Band gap of AlN (wurtzite) as a function of biaxial strain in the (11-20) plane

Sought: the biaxial strain in the (11-20) plane that gives AlN (wurtzite) a band gap of 6.464 eV ± 0.008 eV. Method: PBE0. Program: VASP. All structures had been relaxed with r2SCAN before these calculations. Calculations are available only at -2.25, -1.5, -0.75 and 0 %.

The first run, at 0 %, gives 6.340 eV.
Run 1 was placed at a boundary setting and returned a value below the target. All remaining candidates lie on one side of it. The next run, at -1.5 %, returned 6.460 eV.
The value of 6.460 eV at -1.5 % lies within the tolerance, and the search ends after two runs.